Calculations with vdW-DF-cx in SIESTA were used to establish the pressure at which PbF4 (I4/mmm) attained a mean nearest-neighbour distance of 2.0879 Å, with a tolerance of 0.0010 Å. The grid of settings comprised 0, 2, 4 and 8 GPa only.

The initial setting was 0 GPa, giving 2.0904 Å.

The value obtained so far was too high. Since pressure usually brings the atoms closer together, the next run used 2 GPa, which gave 2.0837 Å.

No setting met the tolerance. The target of 2.0879 Å lay between the results for 0 GPa and 2 GPa, which are neighbouring settings, but neither result was close enough. The closer one was 0 GPa, with 2.0904 Å. Linear interpolation between the two results placed the target at about 0.7 GPa.